## Finding a target volume per atom among crystals of space group C2/m

This section records a search among 11 crystals of space group C2/m for one with a volume per atom of 25.34 Å³, within 0.80 Å³. Each candidate was calculated in turn with PET-OMAD-S in UPET.

The known mean atomic mass of the candidates is as follows.

\begin{tabular}{lr}
\hline
candidate & mean atomic mass (u) \\
\hline
LaSc6AlN8 & 34.23 \\
GaAlN2 & 31.18 \\
Cd2Pb3Te5 & 148.44 \\
BaMg2SbAs & 76.52 \\
NbAlO4 & 30.65 \\
TaAl4 & 57.78 \\
CsRbLi4Cl6 & 38.24 \\
ZrMo5N6 & 54.58 \\
InAg7O4 & 77.83 \\
GaInN2 & 53.14 \\
Ge3Sn & 84.15 \\
\hline
\end{tabular}

For crystals of space group C2/m, earlier results indicate that a higher mean atomic mass mostly goes with a larger volume per atom, and I chose the candidates with this in mind.

I started with LaSc6AlN8, which gives 11.74 Å³. Since the result is too low, the next candidate has a higher mean atomic mass. I chose Ge3Sn (84.15 u), which gives 25.67 Å³. So this is the crystal that the search was meant to find, reached after two runs.